# Searching single layers for a target ionisation energy

Goal: find which of 10 single layers comes to an ionisation energy of 6.738 eV, within 0.070 eV. I ran HSE03 in VASP, one candidate after another. Before these calculations, the structures had been relaxed with PBEsol. For each candidate, the band gap from earlier calculations is as follows.

| candidate | band gap (eV) |
|---|---|
| TiCdBr5Cl | 2.4 |
| Ga3As2N | 1.0 |
| ZrHf2SeS5 | 1.6 |
| MoTe2 | 1.5 |
| ZrHf2S6 | 1.7 |
| Zr2TeSeS2 | 0.6 |
| Sn3Se2S2O2 | 2.3 |
| Ga3P2N | 2.1 |
| PtSe2 | 1.8 |
| ZrHf3Se7S | 1.0 |

In earlier results for single layers, the ionisation energy is mostly higher when the band gap is larger. This trend guides the choice.

The first candidate is Ga3P2N, and its ionisation energy comes out as 5.210 eV.

That is too low, so next is a crystal with a larger band gap: TiCdBr5Cl, with 2.4 eV. It gives 7.684 eV.

The linear estimate from the last two points gives a band gap of about 2.3 eV. Of the remaining crystals, Sn3Se2S2O2 comes closest at 2.3 eV, with 6.741 eV.

That is close enough to 6.738 eV, so the search ends with this crystal.